A crystal with a mean nearest-neighbour distance of 2.72 Å, within a tolerance of 0.03 Å, is sought among 11 crystals that contain aluminium. Calculations are performed one crystal at a time, with PBE in VASP. For guidance, the mean atomic mass of every candidate, known in advance, is tabulated below.

| candidate | structure | mean atomic mass (u) |
|---|---|---|
| Al5InAsP5 | R3 | 40.0 |
| ZrAl5C6 | C2/m | 24.8 |
| Al5Sb2P3 | R3m | 47.1 |
| Y3ScAl6In2N12 | P31m | 36.3 |
| Al4AgRhRu2 | R-3m | 65.1 |
| Al5GaSb4As2 | Pm | 70.1 |
| AlInCu2Au2 | P-6m2 | 110.5 |
| AlIn2Sb2N | C2/m | 85.7 |
| Al3InSb4 | P-43m | 85.4 |
| NaAlSiO4 | P6_3 | 20.3 |
| GaAlP2 | P-4m2 | 39.7 |

The choice of candidates is guided by earlier results for crystals that contain aluminium, in which a higher mean atomic mass mostly goes with a larger mean nearest-neighbour distance.

A first calculation for ZrAl5C6 gave a mean nearest-neighbour distance of 2.13 Å.

To bring the value up, the next pick had a higher mean atomic mass. It was Al3InSb4, whose mean atomic mass was 85.4 u, and the result was 2.73 Å.

The value falls within the tolerance, so the search was stopped at this crystal.